The target is a work function of 3.96 eV, within 0.04 eV. The candidates are 10 films that contain silicon. Each run uses PBEsol in Quantum ESPRESSO on one candidate.

For each candidate, the mean nearest-neighbour distance is already known from previous calculations. The table collects these values.

| candidate | crystal structure | film | mean nearest-neighbour distance (Å) |
|---|---|---|---|
| ZrSi(110) | Cmcm | 7.0 Å | 2.5527 |
| VSi2(0001) | P6_422 | 12.6 Å | 2.4654 |
| HfTiSi2Ge2(100) | C2 | 8.7 Å | 2.5772 |
| TaSi2(0001) | P6_222 | 13.1 Å | 2.5721 |
| TiSi(010) | Cmmm | 6.2 Å | 2.6216 |
| TiNiSi(001) | Pnma | 3.5 Å | 2.3191 |
| Pd2Si(10-10) | P-62m | 22.4 Å | 2.4343 |
| Si3Ge5C2(11-20) | R3m | 7.2 Å | 2.1173 |
| VCoNiSi3(11-20) | R3m | 7.6 Å | 2.2735 |
| LaIr2Si2(100) | P4/nmm | 6.3 Å | 2.5174 |

Within films that contain silicon, the work function is mostly smaller where the mean nearest-neighbour distance is larger. This rule from earlier results directs the search.

VSi2(0001) is calculated first. It gives 4.21 eV. This is above the target. The next crystal is LaIr2Si2(100), whose mean nearest-neighbour distance of 2.5174 Å is larger. It gives 3.98 eV. The tolerance is met. The search ends after two runs.